### Biaxial strain in the (0001) plane as a handle on the Fermi velocity of HfVN2 (P-6m2)

We look for the biaxial strain in the (0001) plane that gives HfVN2 (P-6m2) a Fermi velocity of 3.401 ×10⁵ m/s, within 0.020 ×10⁵ m/s, using LDA calculations in GPAW. Keep in mind that calculations are possible at -1.2, 0, +1.2 and +2.4 % only.

At -1.2 %, the first run gives 3.514 ×10⁵ m/s. Since the starting setting was an extreme one and its result came out too high, the search can only move in one direction. Trying +1.2 % gives 3.275 ×10⁵ m/s.

Next, a linear estimate from the last two runs gives about -0.1 %, so the run is made at 0 %. It gives 3.396 ×10⁵ m/s. This result lies within the tolerance, and the search ends here.